Here's a search through 14 crystals that contain aluminium for a minimum direct gap of 9.10 eV (tolerance 0.20 eV). Each minimum direct gap is an HSE06@PBE calculation in GPAW 26.7.0, done one candidate at a time. The crystal structures were relaxed beforehand with a different method, PBE.

Known mean atomic mass for all candidates:

```
candidate,structure,mean atomic mass (u)
AlGa5P6,Cm,46.8
Al2Ga3InN6,P-4m2,38.5
Al2GaBP4,Pm,32.3
K2NaAlF6,Fm-3m,24.2
LiAlO2,P3m1,16.5
AlGaS3,R3c,38.6
NaAlMo2O8,P2,30.8
AlIn2P3,I-4m2,58.3
AlGa5In2N8,P3m1,44.8
AlInO3,R-3c,38.0
Al2SiO5,Cmcm,20.3
AlSbO4,P3_121,35.5
Al3In3As5P,P3m1,69.2
LuAl3O6,R-3,35.2
```

Earlier results for crystals that contain aluminium show that a higher mean atomic mass mostly goes with a smaller minimum direct gap, so that's a useful guide for picking the next candidate. LuAl3O6 comes first, at 6.76 eV. The value falls short, so the search moves to a lower mean atomic mass. K2NaAlF6, with 24.2 u, comes out at 9.09 eV. It's within the tolerance, so this is the one. Total: two runs.